The aim is to find the biaxial strain in the (001) plane at which the volume per atom of Hf3NbO8 (Amm2) equals 11.384 Å³ to within 0.020 Å³. Calculations were performed with PBE in the unnamed code. Calculations are available only at 0, +0.75, +1.5 and +2.25 %.

The initial calculation at 0 % yields 11.262 Å³.
The value obtained so far is too low, and stretching a crystal usually gives it more volume. The search therefore moved to +0.75 %, where the result is 11.391 Å³.
With this result inside the tolerance, the search is complete. It required two runs.